Candidates from a set of 14 crystals of two elements are calculated one at a time with TPSS in VASP, until one shows a maximum zone-centre phonon frequency without LO shift of 1503 cm⁻¹ within 30 cm⁻¹. We collect the volume per atom of the candidates, taken from earlier calculations, in the following table.

```
candidate	volume per atom (Å³)
AlAs (zinc blende)	23.240
HfN (rock salt)	11.594
CeN (rock salt)	15.946
Al2Pt (antifluorite)	17.315
CdS (rock salt)	20.592
AgMo3 (Cu3Au type)	15.711
NiGe (CsCl type)	12.740
Hg2Sn (antifluorite)	28.467
Mg2Si (antifluorite)	21.394
GaSb (zinc blende)	29.396
LaBi3 (Cu3Au type)	31.096
YC6 (Pm-3m)	9.798
GaN (wurtzite)	11.609
GeO2 (rutile)	9.750
```

Among crystals of two elements, a larger volume per atom mostly goes with a lower maximum zone-centre phonon frequency without LO shift in earlier results. We use this trend to choose the next candidate. A first calculation for LaBi3 gives 102 cm⁻¹. Being below the target, this points to a crystal with a smaller volume per atom, and YC6, at 9.798 Å³, yields 1492 cm⁻¹. This crystal is the one sought, and the search ends.